Searching crystals of space group P4/nmm for a given density

Among 11 crystals of space group P4/nmm, we are looking for one with a density of 4.98 g/cm³, within 0.30 g/cm³. We compute the density for one crystal after another, using PET-OMat-S in UPET.

To guide the choice we have the mean atomic mass for all candidates, as listed here.

| candidate | mean atomic mass (u) |
|---|---|
| NaAlGe | 40.9 |
| KAlGe | 46.2 |
| YMnSi | 57.3 |
| YMnGa | 71.2 |
| Cr4GaIn | 65.4 |
| PdRuGe | 93.4 |
| LaMnSbO | 82.9 |
| NiPd | 82.6 |
| ZrSiS | 50.5 |
| LiAlGe | 35.5 |
| TaVN | 82.0 |

For crystals of space group P4/nmm, earlier results suggest that a higher mean atomic mass mostly goes with a higher density. That tells us which candidate to try.

1. The first candidate is NaAlGe, which gives 3.12 g/cm³.
2. As the result falls short of the target, ZrSiS, with a higher mean atomic mass of 50.5 u, is calculated next and gives 4.89 g/cm³.

That settles it: this is the crystal we were looking for, found after two runs.